Runs with PBE in GPAW are used to determine the biaxial strain in the (001) plane at which NaLi4Ag3S4 (P-43m) has a volume per atom of 18.64 Å³, within 0.04 Å³. Calculations are available only at -1, 0, +1 and +2 %.

The first run, at +2 %, gives 18.93 Å³. At this stage the result is too high. It is known that stretching a crystal usually gives it more volume, so the search moved to +1 %, which gave 18.73 Å³.

Continuing in the same direction, the next run at −1 % gives 18.32 Å³. The results at −1 % and +1 % bracket the target. A run at 0 %, which lies between them, gives 18.52 Å³. The search stops here with no setting inside the tolerance. Between the neighbouring settings 0 % and +1 % the result passes 18.64 Å³, and a straight line through the two results reaches it at roughly +0.6 %. The closest actual result is that of +1 %, 18.73 Å³.